In this protocol the Fermi velocity of 12 crystals of two elements is calculated one crystal after the other with v2-sregTM in VASP until one of them reaches 5.276 ×10⁵ m/s within 0.060 ×10⁵ m/s. Before these calculations, the crystal structures had been relaxed with PBEsol. The following table lists the mean atomic mass of each candidate, which is already known.

| candidate | structure | mean atomic mass (u) |
|---|---|---|
| TiCu | Pmma | 55.7 |
| FeSe | NiAs type | 67.4 |
| MnNi | CsCl type | 56.8 |
| TiPd | P2_1/m | 77.1 |
| TiPt | P2_1/m | 121.5 |
| HfSe | NiAs type | 128.7 |
| VPd3 | I4/mmm | 92.6 |
| FeCo3 | Cu3Au type | 58.2 |
| NiAg | P4/mmm | 83.3 |
| TiIr | Pmma | 120.0 |
| AlCo3 | Cu3Au type | 50.9 |
| TiCo3 | Cu3Au type | 56.2 |

For crystals of two elements, earlier results indicate that a higher mean atomic mass mostly comes with a higher Fermi velocity, so the next candidate is picked accordingly.

We begin with MnNi, and the calculation gives 3.118 ×10⁵ m/s. Because the last result is too low, we move to HfSe, whose mean atomic mass of 128.7 u is higher. The calculation yields 5.262 ×10⁵ m/s. With this value inside the tolerance, the crystal sought has been found, and the search ends after two runs.